Goal: find the pressure at which the mean nearest-neighbour distance of Fe2SeS (P-6m2) reaches 2.297 Å, within 0.001 Å. Calculated with PBEsol in Quantum ESPRESSO. Settings are limited to 0, 2, 4 and 6 GPa. Other values cannot be run.

At 0 GPa the value is 2.305 Å. The result is too high. From physics, pressure usually brings the atoms closer together. So the search goes to 4 GPa. It gives 2.290 Å. From a straight line through the last two results: about 2.1 GPa. Nearest setting, 2 GPa, gives 2.297 Å. The result is within the tolerance. The search is finished after three runs.